### Tuning the density of NaLiSb2Se4 (Pmm2) by strain along [001] under uniaxial stress

This search concerned the strain along [001] under uniaxial stress needed for NaLiSb2Se4 (Pmm2) to reach a density of 5.13 g/cm³, within 0.01 g/cm³. The density was calculated with PET-OMAD-S, using UPET. Runs could be performed only at -1, 0, +1 and +2 %.

Starting at 0 %, the first result was 5.10 g/cm³. The value so far was too low. Since stretching a crystal usually lowers its density, the next run used -1 %, which gave 5.12 g/cm³. The result lay within the tolerance of the target, so the search for 5.13 g/cm³ was complete after two runs.